K3MoF6 (Fm-3m): band gap as controlled by pressure

Target: a band gap of 3.18 eV ± 0.02 eV for K3MoF6 (Fm-3m). The setting varied is pressure, and each run is an HSE06@PBE calculation in GPAW 26.7.0. Geometry relaxation was done separately with PBEsol, and the resulting structures were used as they stood. The available settings are limited to 0, 5, 10 and 15 GPa.

At 0 GPa, the starting point, the result is 3.00 eV. An undershoot at the very first run, which used the outermost setting, leaves a single direction open. Moving one step in that direction, to 5 GPa, gives 3.19 eV. The value is accepted, being within the tolerance, and the search ends.